### Finding the pressure that gives Ba2TaBiO6 (R-3) a desired minimum direct gap

To find out which pressure gives Ba2TaBiO6 (R-3) a minimum direct gap of 3.543 eV, within 0.020 eV, we carry out a series of HSE06@PBE calculations in GPAW 26.7.0. All structures were first relaxed with PBEsol and then used as they were. Calculations are available only at the following settings: 0, 3, 6, 9 and 12 GPa.

We begin at 0 GPa and obtain 3.692 eV. Starting at the limit of the range, the first run gave too high a value. The remaining settings all lie on one side of it. Of these, 3 GPa comes next. Its run gives 3.618 eV. The last two runs, joined by a straight line, suggest about 6.0 GPa. We therefore try 6 GPa, the nearest available setting, which gives 3.542 eV. The result lies within the tolerance of the target value, so no further runs are needed.